Target for this search: an effective electron mass of 0.562 mₑ for Ba2ZnN2 (I4/mmm), within 0.010 mₑ, set by choosing the biaxial strain in the (100) plane. The runs are done with r2SCAN in Quantum ESPRESSO. Relaxation of the structures had been done with PBEsol before this step. At present, the calculations can be carried out at -3, -2, -1 and 0 % only.

The search begins at 0 %, which gives 0.769 mₑ.
Starting from an end setting gave a result that is too high. The search therefore proceeds in the one direction left open, to -2 %, where the result is 0.630 mₑ.
From the last two runs, a straight line puts the target at about -3.0 %. Closest to that is -3 %, with a result of 0.561 mₑ.
That is close enough to 0.562 mₑ, and the search stops after three runs.

All of the runs mentioned above appear in the following table, in the order they were carried out.

```
strain (%)	electron mass (mₑ)
0	0.769
-2	0.630
-3	0.561
```